On the strain along [001] under uniaxial stress required for a chosen band gap in LuVO4 (I4_1/amd)

For LuVO4 (I4_1/amd), we seek the strain along [001] under uniaxial stress that yields a band gap of 2.821 eV to within 0.005 eV, by means of PBE calculations in CP2K 2026.2. The settings considered here are limited to 0, +1.5, +3 and +4.5 %.

The first calculation, at 0 %, gives 2.865 eV. The starting setting lay at the end of the available range and produced a value that was too high. Only settings on one side are thus admissible, and +3 %, tested next, gives 2.788 eV. A linear estimate from the two latest runs gives approximately +1.7 %. Running at the nearest available setting, +1.5 %, yields 2.824 eV. Agreement with 2.821 eV is thus achieved within the tolerance, concluding the search after three runs.